We sought, among 11 crystals of four elements, one with an elastic constant C33 of 92.82 GPa, within 20.00 GPa. The elastic constant C33 was calculated for one candidate at a time, using SevenNet-l3i5 in SevenNet 0.13.0. Below, the candidates are listed together with their mean nearest-neighbour distance, taken from earlier calculations.

| candidate | structure | mean nearest-neighbour distance (Å) |
|---|---|---|
| BaCaFe2O6 | P4/mmm | 2.11 |
| Zr3Al3PdRh2 | P-62m | 2.71 |
| GaHgSbSe | R3m | 2.60 |
| Al3BSb3As | R3m | 2.49 |
| YScInN3 | P3m1 | 2.35 |
| Ta4Ru2C3N3 | P-62m | 2.11 |
| ZrCo6Si3Ge3 | P-6m2 | 2.40 |
| Co2NiPtSi8 | R3m | 2.30 |
| Ta2WCN2 | P3m1 | 2.19 |
| MgZnCdSe3 | P3m1 | 2.56 |
| Ba2HfCrO6 | P4/mmm | 2.18 |

Earlier results for crystals of four elements show that those with a larger mean nearest-neighbour distance mostly have a lower elastic constant C33, and this trend guided the choice of candidates.

Starting with Ba2HfCrO6, we obtain an elastic constant C33 of 241.47 GPa. With the value above the target, we turned to YScInN3, whose mean nearest-neighbour distance is larger at 2.35 Å, giving 300.36 GPa. The result for YScInN3 moved away from the target, contrary to the rule of thumb, so the mean nearest-neighbour distance is evidently not the only factor. The search continues. Next, MgZnCdSe3 was chosen for its larger mean nearest-neighbour distance of 2.56 Å, since the previous value was too high. It yields 81.49 GPa. Accordingly, this is the crystal being sought, found after three runs.